Calculations with PBEsol in VASP 6.6.1 are used to find the biaxial strain in the (100) plane at which the density of W5Si2Ge (Ima2) comes to 14.6 g/cm³, to within 0.1 g/cm³. Calculations are available only at -1.2, 0, +1.2 and +2.4 %.

The search begins at 0 %, where the result is 15.1 g/cm³. The value obtained so far is too high. Since stretching a crystal usually lowers its density, the next setting is +1.2 %, which gives 14.8 g/cm³.

A straight line through the last two runs reaches the target at about +2.0 %. The nearest available setting lies at +2.4 %, where the result is 14.6 g/cm³. With this result inside the tolerance, the search is complete after three runs.

The table below summarises every run described above, in the sequence in which it was performed.

```
strain (%)  density (g/cm³)
0                      15.1
1.2                    14.8
2.4                    14.6
```